Among 14 crystals of space group P3m1 that contain sulfur, which one reaches an effective electron mass of 0.30 mₑ, within 0.01 mₑ? Candidates are calculated one by one with LDA in SIESTA 5.4.2. From earlier calculations, the minimum direct gap of each candidate is already known:

| candidate | minimum direct gap (eV) |
|---|---|
| WMoSe2S2 | 1.53 |
| Cd4Pb2SeS5 | 1.24 |
| Mg2Cd4SeS5 | 1.05 |
| MgPbSeS | 1.64 |
| CdPbSeS | 1.58 |
| AlSiPS | 1.82 |
| LiAlS2 | 1.54 |
| LiGaS2 | 0.64 |
| LiInS2 | 0.61 |
| SiSeS | 1.43 |
| MgZn2CdS4 | 1.80 |
| HgPbSeS | 0.71 |
| GaInS2 | 0.98 |
| Ga3InSe3S | 0.63 |

Among crystals of space group P3m1 that contain sulfur, a larger minimum direct gap mostly goes with a larger effective electron mass, at least in earlier results. That is a useful guide here. For HgPbSeS, the first candidate, the calculation gives 0.13 mₑ. Too low. Moving to a larger minimum direct gap, the next candidate is Mg2Cd4SeS5 at 1.05 eV, giving 0.15 mₑ. With the last result too low, SiSeS follows (minimum direct gap 1.43 eV, which is larger), and it gives 0.30 mₑ. It falls within the tolerance, so the crystal has been found.